## Which biaxial strain in the (0001) plane gives Ba2MnCrO6 (P-3m1) the wanted density

To find the biaxial strain in the (0001) plane at which Ba2MnCrO6 (P-3m1) has a density of 5.816 g/cm³ (within 0.010 g/cm³), I ran PBE calculations in VASP 6.6.1. Runs are restricted to the following settings: -1, 0, +1 and +2 %.

At 0 %, the first calculation gives 5.711 g/cm³.

So far the value is too low. The next setting follows from the fact that stretching a crystal usually lowers its density, which points to -1 %. Its result is 5.810 g/cm³. The value is acceptably close to 5.816 g/cm³, so no further runs are needed.